Using MACE-MPA-0 in MACE, we calculate the bulk modulus of 9 crystals of space group P6_3/mmc that contain ruthenium in sequence until one reaches 250 GPa within 5 GPa.

Earlier calculations give the formation energy of each candidate:

```
candidate,formation energy (eV/atom)
Ti2RuC,-0.6113
Hf2RuC,-0.6375
LaZnRu2,-0.1725
Zr2RuC,-0.5082
Nb2RuC,-0.3433
Ru3Ge,0.0525
GaRu2,0.0313
KBa3Ru2O9,-1.9615
YAlRu3Si,-0.5246
```

For crystals of space group P6_3/mmc that contain ruthenium, a higher bulk modulus has mostly been found together with a higher formation energy, and the selection relies on this.

We start with Ru3Ge, which gives 273 GPa.

To lower the result, the search moves to a lower formation energy with LaZnRu2 (−0.1725 eV/atom), which gives 121 GPa.

A straight line through the last two results puts the target at a formation energy of about 0.0185 eV/atom. Of the remaining candidates, GaRu2 comes nearest (0.0313 eV/atom) and gives 257 GPa.

Within the candidate set, the search yields no hit. The expected formation energy of the wanted crystal, inferred from the results and the guiding rule, lies between −0.1725 eV/atom and 0.0313 eV/atom. No untried candidate falls in this range. The closest computed value is 257 GPa, for GaRu2.